Calculations with LDA, run in CP2K 2026.2, are used to find the thickness of a hydrogen-capped film with (110) faces that gives GeSn (zinc blende) an ionisation energy of 4.44 eV within 0.03 eV. Runs can be carried out at the following settings only: 4.3, 6.5, 8.6 and 10.8 Å.

A first run is made at 10.8 Å. It gives 4.24 eV.

The first value, obtained at the extreme setting, falls short of the target. Only one side is left open, and the next run, with 6.5 Å, gives 4.45 eV.

This is within the tolerance, and the search ends here.